Share of Mg replaced by Al as a means to set the lattice parameter a of Mg (hcp)

The aim here is to find the share of Mg replaced by Al that gives Mg (hcp) a lattice parameter a of 3.0810 Å, within 0.0200 Å. All runs use r2SCAN, in VASP. The available runs are limited to 0, 25, 50, 75 and 100 %.

A first run is made at 50 %. The result is 2.9691 Å. This lies below the target. To find the direction, a second run is made at 100 %. The result is 2.8049 Å.

A linear estimate from the last two runs puts the target near 16 %. The closest available setting is 25 %, which gives 3.0923 Å. This meets the target of 3.0810 Å within the tolerance. The search is complete.

For reference, the runs are listed below in the order in which they were made.

```
share replaced (%),a (Å)
50,2.9691
100,2.8049
25,3.0923
```